Here is how I searched 8 crystals with the zinc-blende structure for a static permittivity of 10.3, to within 0.1. Each candidate was calculated separately with r2SCAN+D3(BJ)-ATM in the unnamed plane-wave code. Here is the minimum direct gap for each candidate, taken from earlier calculations:

\begin{tabular}{lr}
\hline
candidate & minimum direct gap (eV) \\
\hline
BSb & 2.94 \\
BP & 3.62 \\
BAs & 3.45 \\
AlP & 4.00 \\
BN & 9.61 \\
ZnTe & 1.86 \\
ZnSe & 1.92 \\
GaP & 2.45 \\
\hline
\end{tabular}

I chose with one rule in mind: for crystals with the zinc-blende structure, earlier results show the minimum direct gap and the static permittivity mostly move in opposite directions, so a larger minimum direct gap points to a lower static permittivity.

The first crystal I calculated was BN, which gave 6.9.

That was too low. I tried BP next, with a minimum direct gap of 3.62 eV, which is smaller, and found 8.8.

As the last result was too low, the search moved to a smaller minimum direct gap and took ZnTe (1.86 eV), giving 10.3.

So this one fits, and I did not need to look further.